Using GPAW 26.7.0 with HSE06@PBE, we determine the strain along [010] under uniaxial stress at which the band gap of Ge3PbO8 (C2/m) comes to 2.22 eV, allowing a tolerance of 0.02 eV. The crystal structures had been relaxed with r2SCAN before these calculations. Runs are limited to -1.6, -0.8, 0, +0.8 and +1.6 %, and no intermediate settings are available.

The initial calculation at +1.6 % yields 1.92 eV. A value that is too low at the outermost setting leaves only one direction for the search. The next run therefore used 0 %, and the value obtained was 2.08 eV. From the last two runs, a linear estimate puts the target at roughly -1.40 %. The run at -1.6 %, the nearest available setting, gives 2.26 eV. The target lies between the results at -1.6 % and 0 %, so the next run is at -0.8 %, between them. It gives 2.17 eV. The settings -1.6 % and -0.8 % are neighbours, and their results bracket the target of 2.22 eV. Neither result is within the tolerance, so no setting satisfies the search. The best available is -1.6 %, which gives 2.26 eV, while a linear estimate places the target at about -1.24 %.